The question is at which biaxial strain in its plane the film height of WPCl (single layer) reaches 3.214 Å, within 0.005 Å. I answered it with PET-OMAD-S calculations in UPET. Calculations can only be done at 0, +1, +2 and +4 %.

I started at 0 %, which gives 3.324 Å.

The first result, taken at the outermost setting, exceeded the target. The search can only move one way from there, so +2 % followed, giving 3.267 Å.

A linear estimate from the last two points puts the target near +3.9 %. The closest setting that can be run is +4 %, and it gives 3.214 Å.

That is within the tolerance, so the search stops here.